Problem: at which pressure does the refractive index of NaBr (rock salt) reach 1.756, to within 0.003? We answer this with PBE calculations in Quantum ESPRESSO 7.5. Keep in mind that calculations are available only at 0, 2, 4, 6 and 8 GPa, so the answer has to be one of these settings.

At 0 GPa, the first calculation yields 1.683. A value that is too low at an extreme setting leaves only one direction open. Accordingly, 4 GPa was examined next, and it gave 1.732. The linear estimate through the last two runs is about 6.0 GPa. At 6 GPa, the nearest setting available, the result is 1.749. Not far enough yet. A run further along, at 8 GPa, yields 1.764. Between 6 GPa and 8 GPa there is no further setting to try, and neither of them is within the tolerance of the target, which lies between their results. The best we can report is 6 GPa, giving 1.749. If we draw a straight line between the two results, it crosses 1.756 near 6.9 GPa.